Task: find which of 12 crystals of four elements has a minimum direct gap of 4.46 eV, within 0.10 eV. Minimum direct gap is calculated one candidate at a time with r2SCAN in VASP 6.6.1. Structural relaxation was done separately, with PBE, before these runs.

The candidates, with their known mean atomic mass:

| candidate | structure | mean atomic mass (u) |
|---|---|---|
| ZrHf2TiO8 | C2/m | 52.01 |
| TaNbAg2O6 | C2 | 58.56 |
| NaLiIr2O4 | P2/m | 59.80 |
| Y4PClO4 | C2/m | 48.60 |
| Cu6Hg3As4S12 | R3 | 66.70 |
| ZrHfGe2O8 | I-4m2 | 45.25 |
| KLaZr2O6 | P4/mmm | 45.64 |
| AlGaIn2N4 | P3m1 | 47.80 |
| HfTiGe2O8 | I-4m2 | 41.63 |
| RbLiNb2O6 | R3 | 37.42 |
| ZrHfGe2O8 | C222 | 45.25 |
| La2ScAlO6 | P-6m2 | 44.58 |

Among crystals of four elements, a higher mean atomic mass has mostly gone with a smaller minimum direct gap in earlier results. The search uses this to choose candidates. The search starts with AlGaIn2N4: minimum direct gap is 0.74 eV. The result is below target. Next is RbLiNb2O6, with a lower mean atomic mass of 37.42 u, giving 4.41 eV. The result lies within the tolerance, so the search stops at this crystal.